Problem: which of 8 crystals that contain potassium has an effective electron mass of 0.450 mₑ, within 0.020 mₑ? The effective electron mass is calculated with WC in GPAW, one candidate at a time. From earlier calculations, the band gap of every candidate is known. The values are:

| candidate | structure | band gap (eV) |
|---|---|---|
| KSnAs | P6_3mc | 0.40 |
| K2Na2Br2O | I4/mmm | 1.22 |
| K2PdBr4 | P4/mmm | 1.17 |
| KNbO3 | cubic perovskite | 1.53 |
| K3BrO | Pm-3m | 0.99 |
| K3Sb | Fm-3m | 0.86 |
| Rb2KScF6 | Fm-3m | 6.61 |
| KLuS2 | R-3m | 2.12 |

For crystals that contain potassium, earlier results indicate that the effective electron mass is mostly larger where the band gap is larger. The choice of candidates follows this trend.

1. For K3BrO, the first candidate, the calculated effective electron mass is 0.356 mₑ.
2. The value is below the target. The next candidate, KNbO3, has a larger band gap of 1.53 eV and yields 0.378 mₑ.
3. Since the value is below the target, we move to a larger band gap and take KLuS2, whose band gap is 2.12 eV. The result is 0.496 mₑ.

After three runs, the search stops here. The rule and the results so far place the band gap of the wanted crystal between 1.53 eV and 2.12 eV. No untried candidate has a band gap in that range. The closest value came from KLuS2, with 0.496 mₑ.